Goal: find one of 16 crystals of space group P-6m2 with a Fermi velocity of 4.510 ×10⁵ m/s, within 0.100 ×10⁵ m/s. Candidates are calculated one by one with PBE in Quantum ESPRESSO.

For each candidate, the volume per atom is known from earlier calculations. The table shows these values.

| candidate | volume per atom (Å³) |
|---|---|
| NiCu3 | 11.6 |
| V2SeS | 16.1 |
| Fe2CoNi | 11.3 |
| Ni2CuPt | 12.7 |
| Ni2CuRu | 12.0 |
| Ti2CN | 11.6 |
| TaMnN2 | 10.0 |
| Co2SO | 10.5 |
| BaAlSi | 27.9 |
| LaAgAu | 24.9 |
| MnZn3 | 13.9 |
| BaPtSb | 30.3 |
| CaAlSi | 22.3 |
| RuMoN2 | 10.2 |
| SrAlSi | 24.9 |
| Mo2GeC | 13.0 |

Earlier results for crystals of space group P-6m2 show that those with a larger volume per atom mostly have a higher Fermi velocity. This guides the choice. The search begins with Ti2CN, which gives 4.388 ×10⁵ m/s. The result is below the target. Next is Ni2CuRu, whose volume per atom is larger, at 12.0 Å³. It gives 3.100 ×10⁵ m/s. Against the rule of thumb, Ni2CuRu moved away from the target. Other factors than volume per atom matter too. We go on. Since the value is too low, a candidate with a larger volume per atom is chosen, namely V2SeS (16.1 Å³). The calculation gives 2.006 ×10⁵ m/s. V2SeS goes the wrong way. The volume per atom alone does not decide the result. We continue. Since the value is too low, BaAlSi is calculated next, its volume per atom (27.9 Å³) being larger. The result is 4.411 ×10⁵ m/s. This crystal meets the target of 4.510 ×10⁵ m/s. The search ends here.